Looking through single layers for a given electron affinity

This section describes a search among 9 single layers for an electron affinity of 5.541 eV, allowing 0.070 eV. Candidates are calculated one at a time with LDA in SIESTA. These calculations start from structures relaxed with r2SCAN+D3(BJ), not with the method used for the properties themselves. As a starting point, earlier calculations supply the band gap of each candidate, summarised below.

| candidate | band gap (eV) |
|---|---|
| W2Se3S | 1.66 |
| CrGeTe3 | 0.37 |
| Zr2HfTiSe8 | 0.17 |
| ZnCdH4O4 | 2.58 |
| BiSbTe3 | 0.80 |
| Pt2Sn3S10 | 1.61 |
| ZrHf2TiSe8 | 0.22 |
| InSb2S4Cl | 1.41 |
| Zr2PtSnS8 | 0.82 |

Earlier results for single layers show that those with a larger band gap mostly have a smaller electron affinity. We use this to guide the choice among the candidates.

For W2Se3S, the first candidate, the calculation yields 3.970 eV. The result lies below the target, and we therefore turn to a crystal with a smaller band gap: BiSbTe3, whose band gap is 0.80 eV. It gives 4.594 eV. We are below the target, so a crystal with a smaller band gap comes next. For Zr2HfTiSe8, with 0.17 eV, the value is 5.615 eV. From a straight line through the two latest results, the target should be near a band gap of 0.22 eV. The nearest candidate left is ZrHf2TiSe8, at 0.22 eV, with a result of 5.561 eV. With this value inside the tolerance, the search is complete after four runs, and this crystal is the one sought.